### Which biaxial strain in the (0001) plane brings the maximum zone-centre phonon frequency without LO shift of C (P6_3/mmc) to a set value

The task is to find the biaxial strain in the (0001) plane at which the maximum zone-centre phonon frequency without LO shift of C (P6_3/mmc) reaches 1494 cm⁻¹, within 10 cm⁻¹. We answer it with LDA calculations in GPAW. Here the available settings are 0, +1, +2 and +3 %, and results exist for no others.

A first calculation at 0 % yields 1583 cm⁻¹. We started at one end of the available settings, and the value there is too high. Only the settings on the opposite side can help, so the next run uses +1 % and yields 1525 cm⁻¹.

Drawing a straight line through the last two results, we expect the target near +1.5 %. We therefore run at +2 %, the closest available setting, and obtain 1468 cm⁻¹. No available setting meets the tolerance. The settings +1 % and +2 % are neighbours and their results bracket 1494 cm⁻¹, but both miss it by too much. The best we can offer is +2 %, which gives 1468 cm⁻¹, while linear interpolation between the two places the target at roughly +1.5 %.